**Biaxial strain in the (001) plane as a control on the density of Si2GeSnO8 (Pmmm)**

Using PBEsol in VASP 6.6.1, we searched for the biaxial strain in the (001) plane giving a density of 5.263 g/cm³ for Si2GeSnO8 (Pmmm), to within 0.010 g/cm³. The available runs covered 0, +1, +2 and +3 % and no other settings.

A first run at 0 % gave 5.536 g/cm³. The value was too high. Since stretching a crystal usually lowers its density, the next run used +2 %, which gave 5.352 g/cm³.

A straight line through the last two runs reached the target at about +3.0 %. The nearest available setting was +3 %, which gave 5.263 g/cm³. That result lay close enough to the target of 5.263 g/cm³, so no further runs were made.